We seek a crystal among 12 crystals with the rock-salt structure with a Grüneisen parameter of 1.311, within 0.040. The Grüneisen parameter is computed for one candidate at a time. The calculations use PET-OMAD-S in UPET.

The formation energies below are taken from earlier calculations, one per candidate.

\begin{tabular}{lr}
\hline
candidate & formation energy (eV/atom) \\
\hline
SrS & -2.2078 \\
YP & -1.6871 \\
BaTe & -1.7550 \\
ScBi & -0.7424 \\
NaCl & -1.8345 \\
CsBr & -1.8911 \\
CaTe & -1.6623 \\
CaS & -2.2247 \\
YN & -1.8846 \\
HfN & -1.9356 \\
AgBr & -0.3708 \\
GaN & -0.1810 \\
\hline
\end{tabular}

For crystals with the rock-salt structure, formation energies and Grüneisen parameters mostly rise together in earlier results. So a higher formation energy points to a larger Grüneisen parameter. The choice follows this rule.

1. We start with AgBr. The result is 2.302.
2. The result lies above the target. So we move to a lower formation energy. CaS, with -2.2247 eV/atom, gives 1.290.

This crystal fits. The search is complete after two runs.